The biaxial strain in the (110) plane at which TiN (rock salt) reaches a target mean nearest-neighbour distance

This section searches for the biaxial strain in the (110) plane that brings the mean nearest-neighbour distance of TiN (rock salt) to 2.0899 Å, within 0.0020 Å. All runs use MEAM in LAMMPS 22 Jul 2025. We can only run the calculations at -1.5, -0.75, 0, +0.75 and +1.5 %.

At +0.75 %, our first run yields 2.1240 Å. The current value is too high, and stretching a crystal usually moves its atoms apart. The next setting is therefore 0 %. It returns 2.1210 Å. We are moving the right way but have not yet reached the target, so we continue to −0.75 % and obtain 2.1051 Å. A straight line through the last two runs reaches the target at about −1.47 %. The nearest available setting is −1.5 %, which gives 2.0892 Å. At −1.5 % we obtain 2.0892 Å, which matches the target of 2.0899 Å within the tolerance, after four runs in total.

Here are all the runs described above, listed from first to last:

```
strain (%)  mean nearest-neighbour distance (Å)
0.75                                     2.1240
0                                        2.1210
−0.75                                    2.1051
−1.5                                     2.0892
```